We want to find the share of Pt replaced by Pd at which Pt3SeS5 (single layer) has a lattice parameter a of 6.2284 Å, within 0.0010 Å. The runs are done with PBE, using CP2K. We should keep in mind that runs can only be made at the following settings: 0, 33.3, 66.7 and 100 %.

At 66.7 %, the starting point, the result is 6.2189 Å. The result lies below the target, and one run alone does not tell us the direction. At 100 % we get 6.2115 Å. A linear estimate from the last two runs puts the target at roughly 24 %. The nearest setting is 33.3 %, which gives 6.2278 Å. With this the target of 6.2284 Å is reached within the tolerance, and the search ends after three runs.